**Thickness of a hydrogen-capped film with (110) faces needed to reach a target electron affinity for Si (diamond)**

Sought here is the thickness of a hydrogen-capped film with (110) faces that gives Si (diamond) an electron affinity of 3.79 eV within 0.02 eV. The values come from WC in Quantum ESPRESSO. Before the calculations, each structure was relaxed with PBEsol. Runs are possible only at 5.8, 7.7, 9.6 and 11.5 Å.

Starting at 7.7 Å yields 3.64 eV. With the value below target and no direction yet known, a run at 5.8 Å follows and yields 3.45 eV. Since the last step moved away from the target, the next run is at 11.5 Å on the other side, giving 3.80 eV. This falls within the tolerance, so the search for 3.79 eV ends with three runs.